## Which biaxial strain in the (0001) plane gives W2MoN3 (P-6m2) the desired strain normal to the plane

For W2MoN3 (P-6m2), we search for the biaxial strain in the (0001) plane that gives a strain normal to the plane of 0.60 % within 0.10 %. The runs use PBEsol in Quantum ESPRESSO. Calculations are available only at -2, -1, +1 and +2 %.

We start at +1 %. This gives -0.69 %. The value so far is too low. Since a crystal that is stretched in a plane usually gets thinner across it, the next run uses -1 %. It gives 0.66 %. This value is close enough to 0.60 %. The search is complete after two runs. Interpolated, the setting for exactly 0.60 % is about -0.91 %.